Question: at which share of B replaced by Al does the density of InBAs2 (R3m) reach 4.88 g/cm³, within 0.04 g/cm³? Answered by calculations with LDA in GPAW. Given: calculations can be carried out at 0, 33.3, 66.7 and 100 % and at no intermediate or further setting.

First result, at 0 %, is 5.77 g/cm³. Since the first run already sat at an end of the range and came out too high, every remaining candidate lies on one side of it. Next: 66.7 %. Result: 5.19 g/cm³. The step helped but fell short. Going further, to 100 %, gives 4.90 g/cm³. The result lies within the tolerance around the target 4.88 g/cm³. The search stops after three runs.